The biaxial strain in the (0001) plane is sought at which AlGa2N3 (P3m1) has a mean nearest-neighbour distance of 1.9547 Å (tolerance 0.0009 Å). Runs are done with PBE in CP2K. No settings other than 0, +1, +2 and +3 % can be run.

Starting at 0 %, the result is 1.9370 Å. Status: the value is too low. It is known that stretching a crystal usually moves its atoms apart. Setting +1 % lies on the side this indicates, and its result is 1.9467 Å. A straight line through the last two runs reaches the target at about +1.8 %. The nearest available setting, +2 %, gives 1.9518 Å. A straight line through the two latest points meets the target near +2.6 %, so +3 % is chosen. Result: 1.9545 Å. This is within tolerance of the target, and the search ends.